**Finding a crystal with a chosen electron affinity among films that contain vanadium**

Here we search 15 films that contain vanadium for an electron affinity of 3.63 eV within 0.07 eV. We run PBE calculations in VASP, one candidate after the other.

The table below lists the mean nearest-neighbour distance of each candidate, taken from earlier calculations.

| candidate | crystal structure | film | mean nearest-neighbour distance (Å) |
|---|---|---|---|
| VMnO4(001) | P2_1/c | 4.9 Å | 1.77 |
| LuYV2O8(100) | I-4m2 | 3.6 Å | 1.81 |
| VCoSi(110) | half-Heusler | 9.6 Å | 2.29 |
| VAlC2(11-20) | P3m1 | 8.5 Å | 1.89 |
| HfVSi4(010) | Amm2 | 7.1 Å | 2.48 |
| NbVO5(100) | Pmn2_1 | 5.6 Å | 1.74 |
| VAlO4(100) | I-4m2 | 3.7 Å | 1.76 |
| VCrO4(110) | I4_1md | 4.6 Å | 1.77 |
| TiVO4(010) | Cmmm | 6.6 Å | 1.85 |
| GdVO4(110) | I4_1/amd | 10.3 Å | 1.82 |
| NbVO4(100) | I-4m2 | 3.9 Å | 1.90 |
| BiVO4(110) | I4_1/amd | 5.2 Å | 1.81 |
| CaV2O6(010) | C2/m | 3.7 Å | 1.76 |
| HfVO4(010) | Pc | 9.9 Å | 1.87 |
| Na4VSbAs4(010) | I222 | 14.0 Å | 2.64 |

The search is guided by a trend seen in earlier results for films that contain vanadium, where a larger mean nearest-neighbour distance mostly goes with a smaller electron affinity. Our first calculation is for VAlO4(100), with a result of 5.00 eV. Since we are above the target, we move to a larger mean nearest-neighbour distance. The candidate is HfVSi4(010) (2.48 Å), and it gives 4.55 eV. That is too high, so we turn to a crystal with a larger mean nearest-neighbour distance: Na4VSbAs4(010), with 2.64 Å. It gives 3.67 eV. This result agrees with 3.63 eV within the tolerance, and the search ends with this crystal after three runs.